At what biaxial strain in the (001) plane does the density of Mo4SiGe7 (Pm) reach 8.231 g/cm³, within 0.009 g/cm³? Calculations with PBEsol in Quantum ESPRESSO answer this question. Runs are possible at -0.5, 0, +0.5 and +1 % and at no other setting.

The first run, at +0.5 %, gives 8.296 g/cm³. The value so far is too high. It is known that stretching a crystal usually lowers its density. The next setting is therefore +1 %, on the side this points to. It gives 8.234 g/cm³. The result falls within the tolerance around the target. The search is complete after two runs.